# Control of volume per atom in TiN (rock salt) by strain along [110] under uniaxial stress

For TiN (rock salt), we seek the strain along [110] under uniaxial stress that yields a volume per atom of 9.68 Å³ to within 0.01 Å³, by means of PBE calculations in GPAW 26.7.0. The settings considered here are limited to -0.75, 0, +0.75 and +1.5 %.

The search begins at 0 %, where the value is 9.60 Å³.
The present value is too low. Because stretching a crystal usually gives it more volume, the appropriate next setting is +0.75 %, and this yields 9.64 Å³.
A linear estimate based on the last two runs places the target near +1.50 %. The closest setting available is +1.5 %, which yields 9.68 Å³.
The target of 9.68 Å³ is reached at +1.5 %, where the value is 9.68 Å³. In total, three runs were needed.